This search covers 11 crystals that contain indium. The aim is a bulk modulus of 75.38 GPa, with a tolerance of 0.50 GPa, and the bulk modulus is computed with GFN1-xTB in tblite 0.8.0 for one candidate at a time.

We start from the volume per atom of each candidate, which earlier calculations provide:

| candidate | volume per atom (Å³) |
|---|---|
| In3AsP2 (Imm2) | 27.02 |
| ScAl6Ga3In2P12 (P1) | 22.19 |
| Al3Ga2InAs4P2 (P1) | 22.67 |
| Ga5InAs3P3 (Cm) | 23.42 |
| AlGaIn3P5 (Cm) | 24.25 |
| Al5InP6 (P3m1) | 22.34 |
| Ga5InAs6 (R3) | 24.15 |
| In5As2P3 (R3m) | 27.12 |
| Al5InP6 (P31m) | 22.29 |
| AlGa2In2AsP4 (Cm) | 23.47 |
| ScIn5N6 (Cm) | 14.48 |

Earlier results for crystals that contain indium show that those with a larger volume per atom mostly have a lower bulk modulus. We use this to guide the choice of candidates.

A first run for AlGa2In2AsP4 yields 69.06 GPa.

Too low. We therefore moved to a smaller volume per atom and took ScAl6Ga3In2P12, with 22.19 Å³. It yields 71.99 GPa.

This falls short of the target. A candidate with a smaller volume per atom is needed, and ScIn5N6, with a volume per atom of 14.48 Å³, gives 75.58 GPa.

This crystal meets the target within the tolerance, so no further candidates were needed after three runs.